# Setting the density of LiF (rock salt) by adjusting the share of Li replaced by Cs

The density of LiF (rock salt) should come to 3.019 g/cm³, within 0.100 g/cm³. Runs with optB88-vdW in CP2K 2026.2 search for the share of Li replaced by Cs that gives it. The only available settings are 0, 25, 50, 75 and 100 %.

The first run, at 75 %, gives 3.956 g/cm³. The result is too high. To find the direction, a second run is made at 100 %, which gives 4.555 g/cm³. Drawing a straight line through the last two results puts the target near 36 %. The closest available setting is 25 %, which gives 2.734 g/cm³. Since the results at 25 % and 75 % bracket the target, 50 % is tried next and gives 3.344 g/cm³. The target of 3.019 g/cm³ falls between the results for 25 % and 50 %, and neither is close enough. The best available is 25 %, with 2.734 g/cm³. Interpolating linearly between the two gives about 37 %.